**Selecting from crystals that contain phosphorus by minimum direct gap**

Calculations with r2SCAN in the unnamed plane-wave code, done for one candidate at a time, are used to find which of 11 crystals that contain phosphorus has a minimum direct gap of 6.320 eV, within 0.200 eV. For each candidate, the table gives the known mean atomic mass.

| candidate | mean atomic mass (u) |
|---|---|
| Al3AsP2 (Imm2) | 36 |
| Zn2SiSnP4 (I-4) | 50 |
| RbPH2O4 (I-42d) | 23 |
| Na3PSe4 (I-43m) | 52 |
| Ti2AlNi2P (R3m) | 45 |
| Al2In4AsP5 (Pmm2) | 62 |
| Sr3P2O8 (R-3m) | 35 |
| AlGa4P5 (I-4m2) | 46 |
| Ga5As2P3 (R3m) | 59 |
| AlGaInP3 (C222_1) | 51 |
| GaInSbP (R3m) | 84 |

Since earlier results for crystals that contain phosphorus show a smaller minimum direct gap mostly where the mean atomic mass is higher, the candidates are chosen with this in mind.

1. A first calculation, for Ti2AlNi2P, yields a minimum direct gap of 0.519 eV.
2. The next candidate, RbPH2O4, has a lower mean atomic mass (23 u), as the last result was too low. It gives 6.230 eV.

The target of 6.320 eV is met within the tolerance by this crystal, and no further candidates are needed.